Search over strain along [001] under uniaxial stress for the minimum direct gap of SiSn3O8 (Cmmm)

At which strain along [001] under uniaxial stress does the minimum direct gap of SiSn3O8 (Cmmm) reach 0.35 eV, within 0.01 eV? Calculations with PW91 in SIESTA answer this. The data set covers 0, +1, +2 and +3 % and no other settings.

At +3 %, the first run gives 0.22 eV. The first result, from an end setting, was too low. Settings on one side are all that is left. We try +1 % next. The result is 0.35 eV. This is close enough to 0.35 eV. The search is complete.